Calculations with LDA in VASP were used to find the strain along [111] under uniaxial stress at which Si3N4 (I-43d) has a mean nearest-neighbour distance of 1.7399 Å, within 0.0002 Å. The calculations are limited to -2, -1, 0, +1 and +2 %.

At 0 %, the first calculation gave 1.7394 Å. So far the result is too low. It is known that stretching a crystal usually moves its atoms apart. The search therefore moves to +2 %. There the value is 1.7406 Å. Drawing a straight line through the last two results gives about +0.8 % for the target. The closest setting available, +1 %, gave 1.7400 Å. This lies within the tolerance of the target value. No further runs are needed.